To find which of 14 crystals of space group Amm2 reached a mean nearest-neighbour distance of 2.71 Å, within 0.02 Å, candidates were calculated singly with MACE-MPA-0 in MACE 0.3.16.

For each candidate, the mean atomic mass was known beforehand:

```
candidate    mean atomic mass (u)
Nb4CN3                       53.2
Ga3InBiAs3                   94.7
Mg2ZnCdSeS3                  50.2
Zr2HfAl3Ni3                  68.7
BaCaSn2O6                    51.1
TiCoSi4                      36.5
Zr2Si3Ge                     56.6
GaInTeSe                     97.8
Mg14HfSn                     39.8
Ni3Au3Sn2                   125.6
CaZn3S4                      45.6
Hf3Ti3Al2Au                 103.3
Na3TaNb2O9                   38.6
Mg4TeS3                      40.1
```

Previous calculations on crystals of space group Amm2 had shown a tendency for the mean nearest-neighbour distance to be larger when the mean atomic mass was higher. That tendency guided which candidate came next.

The calculation for BaCaSn2O6, the first candidate, gave 2.17 Å. With the result too low, the next pick was GaInTeSe, whose mean atomic mass was higher at 97.8 u. It gave 2.72 Å. The match was close enough to 2.71 Å, and the search among the crystals ended with this one.